Reaching a chosen minimum direct gap in Al3SbAs2 (P3m1) by adjusting shear strain between [11-20] and [1-100]

We want to find the shear strain between [11-20] and [1-100] at which Al3SbAs2 (P3m1) attains a minimum direct gap of 0.88 eV, to within 0.03 eV. This is done with a series of calculations using r2SCAN in VASP. In answering it, we can draw only on calculations at 0, +2.25, +4.5 and +6.75 %, the settings at which runs are possible.

The search opens with a run at 0 %, and the result is 1.18 eV. The first run already used a setting at one end of the available range, and its value came out too high. Only settings on one side of it are therefore left to try, so the search moves on to +2.25 %, which gives 1.07 eV.

A straight line through the last two runs reaches the target at about +6.1 %. The nearest available setting is +6.75 %, and there the result is 0.80 eV. If the last two results are joined by a straight line, the target falls at about +5.4 %. The closest setting on offer is +4.5 %, which gives 0.94 eV. Between the neighbouring settings +4.5 % and +6.75 % the result passes the target of 0.88 eV, but neither of them lands within the tolerance. The search therefore stops here, with +4.5 % as the closest setting at 0.94 eV. Drawing a straight line between the two results, one would expect to hit the target at about +5.5 %.